This search looked among 12 crystals that contain hafnium for one with a mean nearest-neighbour distance of 2.404 Å, within 0.030 Å. Candidates were calculated one after another using WC in SIESTA.

The mean atomic mass was available for all candidates before the search and is shown in the following table.

| candidate | mean atomic mass (u) |
|---|---|
| Sr2ZrHfO6 (Fm-3m) | 54.1 |
| Zr2HfTiO8 (P-42m) | 44.7 |
| ZrHfSe4 (P-4m2) | 97.6 |
| Hf2TaC (Imm2) | 137.5 |
| Zr3Hf3N8 (R-3m) | 65.8 |
| SrHfO3 (I4/mcm) | 62.8 |
| Ba2HfPbO6 (P4/mmm) | 75.6 |
| HfZnCu2 (Heusler) | 92.7 |
| Hf4CN3 (Pm-3m) | 96.0 |
| HfNiSi2 (P4/mmm) | 73.3 |
| Hf2VWO8 (Cmmm) | 60.0 |
| Ba4ZrHf2TiO12 (P4/mmm) | 61.9 |

Among crystals that contain hafnium, a higher mean atomic mass mostly went with a larger mean nearest-neighbour distance in earlier results, and the search made use of this.

The search started from SrHfO3, which gave 2.176 Å. The result was below the target, and the next candidate was chosen with a higher mean atomic mass. This was HfZnCu2 (92.7 u), which gave 2.628 Å. A linear estimate from the last two results placed the target near a mean atomic mass of 77.9 u. The closest remaining candidate was Ba2HfPbO6, at 75.6 u, which gave 2.258 Å. The search ended without a match. Based on the results obtained and the rule that guided the search, the wanted crystal was expected to have a mean atomic mass between 75.6 u and 92.7 u, but none of the untried candidates fell in that range. The closest result was that of Ba2HfPbO6, at 2.258 Å.